Our target is a minimum direct gap of 1.138 eV, with a tolerance of 0.200 eV, somewhere among 8 crystals that contain tellurium. We calculate the candidates one by one with TASK in VASP. We did not relax the structures with the same method: that step was done with r2SCAN. Each candidate's mean atomic mass is known in advance. The values are:

```
candidate     structure  mean atomic mass (u)
ZnBeTeSe           Pmm2                    70
Sn3TeSe2           C2/c                   107
CdHgTeSe           Pmm2                   130
MgTe        zinc blende                    76
Zn5Te4Se             Cm                    92
LiInTe2            P3m1                    94
Mg2TeSe           I-42d                    64
Mg2AlAgTe4        I-42m                    87
```

In earlier results for crystals that contain tellurium, the minimum direct gap has mostly been smaller where the mean atomic mass is higher, so the mean atomic mass serves as a guide for picking candidates.

The first candidate is Zn5Te4Se, and its minimum direct gap comes out as 2.461 eV.

That is too high, so the next candidate has a higher mean atomic mass: LiInTe2, with 94 u. It gives 1.676 eV.

The target lies below this result, so the search continues with Sn3TeSe2, which has a higher mean atomic mass of 107 u. It yields 0.224 eV.

After three runs, the workflow stops without finding a suitable crystal. The earlier results and the search rule point to a mean atomic mass between 94 u and 107 u. No candidate left to try lies in that interval, and the nearest value we obtained was 1.676 eV, for LiInTe2.